# Screening crystals of four elements by formation energy

The task is to find which of 11 crystals of four elements comes to a formation energy of −2.8568 eV/atom, allowing 0.0700 eV/atom. The candidates are calculated with SevenNet-0+D3(BJ) in SevenNet, one at a time. The table below lists the volume per atom of each candidate, taken from earlier calculations.

| candidate | structure | volume per atom (Å³) |
|---|---|---|
| Ga2In2SeS3 | Cm | 24.74 |
| NbAlPb2O6 | Pmm2 | 12.56 |
| Mg2HfSiO6 | R3 | 10.05 |
| Na2TaNbO6 | R3 | 12.08 |
| K8SiSn3O12 | Pm | 16.77 |
| Li4GeS3O | Cmc2_1 | 15.75 |
| KLaTi2O6 | Pmm2 | 11.99 |
| ZrPbI2O2 | P4mm | 22.88 |
| Sr4ZrSn3O12 | P4/m | 13.66 |
| Ba2ZrTiO6 | P4mm | 14.17 |
| Sr2TiSnO6 | I4/m | 12.72 |

Among crystals of four elements, a larger volume per atom has mostly been found together with a higher formation energy in earlier results, so this helped decide which candidate to try next. For the first candidate, K8SiSn3O12, the calculated formation energy is −1.8987 eV/atom. This is too high, so the next candidate has a smaller volume per atom: KLaTi2O6, with 11.99 Å³. It gives −3.1789 eV/atom. The last two results give a straight line. The target lies at a volume per atom of about 13.19 Å³. Of the candidates left, Sr2TiSnO6 is closest (12.72 Å³). It gives −2.8295 eV/atom. This result is close enough to the target of −2.8568 eV/atom, so the search ends with this crystal after three runs.